Target: a Young's modulus of 25.6 GPa, within 2.0 GPa. Candidates: 10 crystals that contain cadmium. Each is calculated in turn with PBEsol in VASP. The mean nearest-neighbour distance of each candidate is known from earlier calculations. The table lists them.

| candidate | structure | mean nearest-neighbour distance (Å) |
|---|---|---|
| MgZnCd2Te4 | P-4m2 | 2.7398 |
| CdSnO3 | R3c | 2.0880 |
| Cd3SeS2 | I-4m2 | 2.5486 |
| CdPb | P4/mmm | 3.2918 |
| Mg3CdO4 | Amm2 | 1.9895 |
| MgCd | R-3m | 3.0152 |
| TlCdSbS | R3m | 2.6723 |
| NaCd3 | Cu3Au type | 3.1465 |
| GdCd | CsCl type | 3.2161 |
| MgCdO2 | P-4m2 | 2.0376 |

For crystals that contain cadmium, earlier results indicate that the Young's modulus is mostly lower where the mean nearest-neighbour distance is larger. The search uses this to decide which candidate to try. First candidate: MgCd, with 43.2 GPa. Too high, so the search moves to a larger mean nearest-neighbour distance. GdCd has 3.2161 Å and gives 60.3 GPa. The result for GdCd moved away from the target, against the rule of thumb. So the mean nearest-neighbour distance is not all that counts. The search goes on. Since the value is too high, CdPb is tried next, having a larger mean nearest-neighbour distance of 3.2918 Å. It yields 26.2 GPa. This is the one that was looked for, with the target of 25.6 GPa met.